## Finding the isotropic strain that gives Rh (fcc) a chosen volume per atom

For Rh (fcc), the volume per atom should reach 13.79 Å³, within 0.10 Å³. The task is to find the isotropic strain at which this happens. Each run is an r2SCAN calculation in the unnamed plane-wave code. We were limited to runs at -1.48, -1.04, 0 and +4.03 %.

I started at -1.48 %. This gives 13.13 Å³.
So far the result is too low. Since a stretched lattice has more volume per atom, the next setting should be 0 %. The run with 0 % gives 13.72 Å³.
This value is close enough to 13.79 Å³. No further runs are needed.